Al2Ga2SbAs3 (Fmm2): finding the right pressure for a target lattice parameter a

At which pressure does the lattice parameter a of Al2Ga2SbAs3 (Fmm2) come to 8.0608 Å, give or take 0.0080 Å? We answer this with PET-MAD-S 1.6 runs in UPET. The available settings are limited to 0, 1, 2, 3 and 4 GPa, and the answer must be sought among these.

We started at 0 GPa and got 8.2099 Å.

With the value too high and knowing that pressure usually shortens the lattice parameters, we step over to 2 GPa. That run gives 8.1293 Å.

Drawing a straight line through the last two points puts the target near 3.7 GPa. So next is 4 GPa: 8.0578 Å.

This falls within the tolerance of the target, and the search ends after three runs.